Among 10 crystals of space group R3m, one is sought whose volume per atom is 18.96 Å³, within 0.80 Å³. Each candidate is calculated in turn, using optB86b-vdW in VASP. The table lists each candidate with its mean atomic mass, which is already known.

| candidate | mean atomic mass (u) |
|---|---|
| ZnSnSe2 | 85.5 |
| ZnSnTe2 | 109.8 |
| ZnSnS2 | 62.1 |
| KNbO3 | 36.0 |
| La4Te3S3 | 103.5 |
| Si2GeC | 35.2 |
| BN | 12.4 |
| InSe | 96.9 |
| Al2CS | 24.5 |
| GaInN2 | 53.1 |

The choice is guided by earlier results. For crystals of space group R3m, those with a higher mean atomic mass mostly show a larger volume per atom. The first calculation is for GaInN2. Its volume per atom is 13.64 Å³. This is too low. So the next candidate should have a higher mean atomic mass. It is ZnSnSe2, with a mean atomic mass of 85.5 u. It gives 27.49 Å³. A straight line through the last two results puts the target at a mean atomic mass of about 65.5 u. Of the candidates left, ZnSnS2 comes nearest, at 62.1 u. It gives 24.72 Å³. No crystal met the target. The search rule and the computed values together suggest a mean atomic mass of 53.1 u to 62.1 u. Every untried candidate lies outside this range. In total, three runs were made. The closest result was 13.64 Å³, obtained for GaInN2.